Search over share of As replaced by N for a target Young's modulus in GaAs (zinc blende)

Task for GaAs (zinc blende): tune the share of As replaced by N until the Young's modulus hits 98 GPa, within 6 GPa. All runs use PET-MAD-S 1.6 in UPET 0.3.1. We can run the calculations only at 0, 25, 50, 75 and 100 %.

At 75 % the calculation returns 202 GPa. That is too high, and one run does not show which way to go. A second run at 50 % gives 142 GPa. A straight line through the last two runs reaches the target at about 32 %. The nearest available setting is 25 %, and it gives 115 GPa. We fit a straight line to the last two runs, which hits the target near 9 %. The run at 0 %, closest to that, gives 100 GPa. This meets the target of 98 GPa, so no further runs are needed.